At which share of Al replaced by B does AlN (wurtzite) reach a maximum zone-centre vibration frequency of 712.9 cm⁻¹, within 20.0 cm⁻¹? Runs with PBEsol in Quantum ESPRESSO 7.5 answer this. The grid of settings is fixed at 0, 50, 75 and 100 %, so every run has to use one of these.

The starting run, at 75 %, yields 1058.8 cm⁻¹. Too high, and the direction is not yet known. Second run at 50 %: 992.2 cm⁻¹.

Moving further in the same direction, to 0 %: 718.9 cm⁻¹. This result is close enough to 712.9 cm⁻¹, and the search ends.